### Search over biaxial strain in the (0001) plane for a chosen density in Si3Ge2C5 (P3m1)

The question is which biaxial strain in the (0001) plane gives Si3Ge2C5 (P3m1) a density of 4.313 g/cm³, within 0.020 g/cm³. It is answered by calculations with GFN1-xTB, carried out in tblite 0.8.0. Calculations are available only at the following settings: -3, -1.5, 0, +1.5 and +3 %.

Starting at 0 %, the result is 4.109 g/cm³.

Because stretching a crystal usually lowers its density, a value that is too low points the search towards -3 %, where the result is 4.313 g/cm³. This is within the tolerance, and the search ends after two runs.